Question: at which pressure does the lattice parameter a of La2Y2Si3 (P-6m2) reach 4.7312 Å, within 0.0050 Å? Calculations with PBE in CP2K answer it. Runs are available only at 0, 1.5, 3 and 4.5 GPa.

Starting at 0 GPa gives 4.7653 Å. The value is too high, and pressure usually shortens the lattice parameters. So 3 GPa comes next. It gives 4.6948 Å. By a straight line through the last two results, the target lies near 1.5 GPa. So the next run is at 1.5 GPa. It gives 4.7280 Å. This is within the tolerance. The search ends.

The runs above are collected in the following table, oldest first.

```json
[
  {"pressure (GPa)": 0, "a (Å)": 4.7653},
  {"pressure (GPa)": 3, "a (Å)": 4.6948},
  {"pressure (GPa)": 1.5, "a (Å)": 4.7280}
]
```